**Searching among crystals that contain oxygen for a given density**

In this exercise, the density of 10 crystals that contain oxygen is calculated candidate by candidate with PBEsol in the unnamed plane-wave code, until one is found at 2.369 g/cm³ within 0.200 g/cm³.

The known values of the mean atomic mass for the candidates are given in the following table.

| candidate | structure | mean atomic mass (u) |
|---|---|---|
| Y2ScAu3O6 | C2/m | 75.81 |
| CaCoO2 | P4/mmm | 32.75 |
| Y7ScO12 | Pm | 42.96 |
| K2O | antifluorite | 31.40 |
| AlInO3 | R-3c | 37.96 |
| MgSc2GeO6 | P2_1/c | 28.28 |
| SnO2 | C222_1 | 50.24 |
| Hf3SnO8 | P-4m2 | 65.18 |
| VNiBiO6 | Cc | 46.07 |
| Cu2PbO2 | I4_1/amd | 73.26 |

Earlier results for crystals that contain oxygen show that those with a higher mean atomic mass mostly have a higher density as well. This guides the choice of the next candidate.

The search starts at Y7ScO12, whose calculated density is 5.782 g/cm³.

Since the value is too high, the next candidate should have a lower mean atomic mass. We choose K2O (31.40 u), which gives 2.461 g/cm³.

The result matches the target of 2.369 g/cm³ within the tolerance, so this is the crystal we were looking for.